**Searching films with (010) faces that contain nitrogen for a crystal with a chosen band gap**

One of 13 films with (010) faces that contain nitrogen is wanted with a band gap of 2.240 eV, within 0.090 eV. Candidates are calculated one at a time with PBE, using GPAW. For every candidate, the mean nearest-neighbour distance is known from previous calculations, as the following table shows.

```json
[
  {"candidate": "Ge2SiN4(010)", "crystal structure": "P2_1/m", "film": "4.6 Å", "mean nearest-neighbour distance (Å)": 1.75},
  {"candidate": "Cs4NF(010)", "crystal structure": "C2/m", "film": "4.5 Å", "mean nearest-neighbour distance (Å)": 2.73},
  {"candidate": "TaNbCN(010)", "crystal structure": "Cm", "film": "9.0 Å", "mean nearest-neighbour distance (Å)": 2.15},
  {"candidate": "YScInN3(010)", "crystal structure": "Imm2", "film": "7.1 Å", "mean nearest-neighbour distance (Å)": 2.29},
  {"candidate": "Ti2NbN3(010)", "crystal structure": "Immm", "film": "8.6 Å", "mean nearest-neighbour distance (Å)": 2.09},
  {"candidate": "Sc2AlInN4(010)", "crystal structure": "C2/m", "film": "6.4 Å", "mean nearest-neighbour distance (Å)": 2.02},
  {"candidate": "ZnSiN2(010)", "crystal structure": "Pna2_1", "film": "6.3 Å", "mean nearest-neighbour distance (Å)": 1.77},
  {"candidate": "GeSnN2(010)", "crystal structure": "Ima2", "film": "7.8 Å", "mean nearest-neighbour distance (Å)": 1.93},
  {"candidate": "YIn2N3(010)", "crystal structure": "Immm", "film": "9.7 Å", "mean nearest-neighbour distance (Å)": 2.33},
  {"candidate": "Si2N2O(010)", "crystal structure": "Cmc2_1", "film": "8.3 Å", "mean nearest-neighbour distance (Å)": 1.66},
  {"candidate": "YAl3N4(010)", "crystal structure": "Cm", "film": "4.9 Å", "mean nearest-neighbour distance (Å)": 1.89},
  {"candidate": "B5P3N2(010)", "crystal structure": "Imm2", "film": "14.8 Å", "mean nearest-neighbour distance (Å)": 1.70},
  {"candidate": "AlB2N3(010)", "crystal structure": "Cm", "film": "7.9 Å", "mean nearest-neighbour distance (Å)": 1.53}
]
```

The choice is guided by a trend seen in earlier results for films with (010) faces that contain nitrogen: those with a larger mean nearest-neighbour distance mostly have a smaller band gap.

For AlB2N3(010), the first crystal tried, the result is 2.345 eV. Since the value is above the target, the search moves to a crystal with a larger mean nearest-neighbour distance, namely Si2N2O(010) (1.66 Å), which gives 2.927 eV. The result for Si2N2O(010) does not follow the rule of thumb and ends up further from the target. Clearly the mean nearest-neighbour distance is not everything, and the search proceeds. Since the value is above the target, the search moves to a crystal with a larger mean nearest-neighbour distance, namely YAl3N4(010) (1.89 Å), which gives 1.525 eV. Following a straight line through the last two points leads to a mean nearest-neighbour distance of about 1.77 Å. The best match left is ZnSiN2(010), with 1.77 Å, and the calculation returns 2.298 eV. The result sits close enough to the target to settle the matter, and the search ends with this crystal after four runs.